Which of 13 crystals of space group Pm-3m has a transverse speed of sound of 5.2 km/s, within 0.1 km/s? We calculate the transverse speed of sound with LDA in VASP 6.6.1, one candidate at a time.

The table below gives the volume per atom for each candidate, taken from earlier calculations.

| candidate | volume per atom (Å³) |
|---|---|
| RbAg3Cl4 | 22.142 |
| Pb4TeSe3 | 28.933 |
| Y4SeS3 | 20.587 |
| YIn3N4 | 12.784 |
| Sc3AlC | 17.403 |
| Sn3PbS4 | 23.585 |
| V4N3O | 8.351 |
| ScAl3N4 | 8.990 |
| Sc3InN4 | 11.291 |
| Fe4N | 9.688 |
| MgZn3Se4 | 18.302 |
| Mn3RhN | 9.981 |
| SnPb3S4 | 24.593 |

We can use a trend from earlier results for crystals of space group Pm-3m: those with a larger volume per atom mostly show a lower transverse speed of sound.

The first candidate is YIn3N4, and its transverse speed of sound comes out as 3.7 km/s. The value is too low. ScAl3N4, whose volume per atom is smaller at 8.990 Å³, comes next and gives 7.0 km/s. A linear estimate from the last two results places the target near a volume per atom of 11.059 Å³. The nearest remaining candidate is Sc3InN4 (11.291 Å³), which yields 5.1 km/s. This matches the target of 5.2 km/s within the tolerance, so this crystal is the one we were looking for, found after three runs.